Which of 9 films with (100) faces has a surface energy of 0.318 J/m², within 0.050 J/m²? The surface energy is calculated for one candidate at a time with r2SCAN in GPAW 26.7.0.

Earlier calculations provide the mean nearest-neighbour distance for every candidate. These values are collected below.

| candidate | crystal structure | film | mean nearest-neighbour distance (Å) |
|---|---|---|---|
| CoP(100) | Pnma | 5.0 Å | 2.1693 |
| CaPd2Ge2(100) | I4/mmm | 6.4 Å | 2.5819 |
| NbAs2(100) | C2/m | 12.2 Å | 2.6198 |
| AlGa4As5(100) | Imm2 | 6.0 Å | 2.4441 |
| GaSb(100) | I-4m2 | 10.9 Å | 2.8798 |
| NaAlSi(100) | P4/nmm | 8.2 Å | 2.6951 |
| BaCdAsF(100) | P4/nmm | 4.4 Å | 2.5884 |
| TiNiSiGe(100) | Pmn2_1 | 7.7 Å | 2.4066 |
| Cd3Se2S(100) | I-4m2 | 8.6 Å | 2.5496 |

For films with (100) faces, earlier results indicate that the surface energy is mostly lower when the mean nearest-neighbour distance is larger. The search makes use of this. A first calculation for NbAs2(100) yields 1.556 J/m². Because this is too high, the search moves to GaSb(100), a crystal with a larger mean nearest-neighbour distance of 2.8798 Å. Its result is 0.318 J/m². This crystal is therefore the one that was sought, and the search ends after two runs.